Problem: at which share of Au replaced by Pt does the lattice parameter a of AgAu4 (P-1) reach 2.835 Å, to within 0.006 Å? We answer this with EAM calculations in LAMMPS. Keep in mind that calculations are available only at 0, 25, 62.5, 75 and 100 %, so the answer has to be one of these settings.

At 0 %, the first calculation yields 2.869 Å. Result of the first run, at an extreme setting: too high. Settings on one side are therefore excluded, and 62.5 % is run next. It gives 2.785 Å. A straight line through the last two runs reaches the target at about 25 %. The nearest available setting is 25 %, which gives 2.832 Å. With 2.832 Å at 25 %, we are within the tolerance, so the search ends here.

The table below lists all runs described above, in the order in which they were made.

| share replaced (%) | a (Å) |
|---|---|
| 0 | 2.869 |
| 62.5 | 2.785 |
| 25 | 2.832 |